Here we search for the shear strain between [001] and [110] that gives TiCoAs (half-Heusler) a band gap of 1.411 eV, to within 0.010 eV. The calculations are done with r2SCAN, using VASP. We cannot choose any setting we like here. The only ones we can run are 0, +1.5, +3 and +4.5 %.

The search starts at 0 %, where the result is 1.443 eV.
A value that is too high at an extreme setting narrows the search a good deal: only the settings on one side are left. Following this, we move on to +1.5 %. The calculation gives 1.388 eV.
The search ends without a matching setting. The target of 1.411 eV lies between the results for 0 % and +1.5 %, which are neighbouring settings, but neither result is within the tolerance. The closer of the two is +1.5 %, with 1.388 eV. A straight line between the two results would reach the target at about +0.9 %.